## Which of the crystals that contain antimony has the wanted density of states at the Fermi level?

Out of 14 crystals that contain antimony, we wanted the one whose density of states at the Fermi level is 0.42 states/eV per atom, give or take 0.02 states/eV per atom. Each candidate was calculated in turn with PBE, using the unnamed code. From earlier calculations, the mean nearest-neighbour distance of each candidate is already known:

| candidate | mean nearest-neighbour distance (Å) |
|---|---|
| ZnAlCuSb2 (Pmmm) | 2.708 |
| BaMnPbSb (Imm2) | 3.076 |
| InSb (NiAs type) | 3.087 |
| AlInSbAs (R3m) | 2.644 |
| NbSbSe4 (Cmmm) | 2.623 |
| B2SbN (P3m1) | 1.794 |
| ScSb (rock salt) | 2.944 |
| Pd2BiSb (P-6m2) | 2.812 |
| InSb (Immm) | 3.065 |
| InBSbN (P3m1) | 1.907 |
| MoSb (CsCl type) | 2.877 |
| InBSbAs (R3m) | 2.321 |
| In2SbP (R3m) | 2.659 |
| GaInSbAs (R3m) | 2.654 |

The choice is guided by earlier results for crystals that contain antimony: in those, a larger mean nearest-neighbour distance mostly came with a higher density of states at the Fermi level.

Starting with BaMnPbSb, the calculated density of states at the Fermi level is 0.67 states/eV per atom. Too high, so the next choice is a crystal whose mean nearest-neighbour distance is smaller. That is In2SbP, at 2.659 Å, and it comes out at 0.05 states/eV per atom. A linear estimate from the last two runs gives a mean nearest-neighbour distance of roughly 2.908 Å. The nearest crystal still available is MoSb (2.877 Å), with a result of 0.91 states/eV per atom. A straight line through the last two results puts the target at a mean nearest-neighbour distance of about 2.753 Å. Of the crystals left, ZnAlCuSb2 comes nearest (2.708 Å), and it gives 0.43 states/eV per atom. This is close enough to the target of 0.42 states/eV per atom, so the search ends here, after four runs.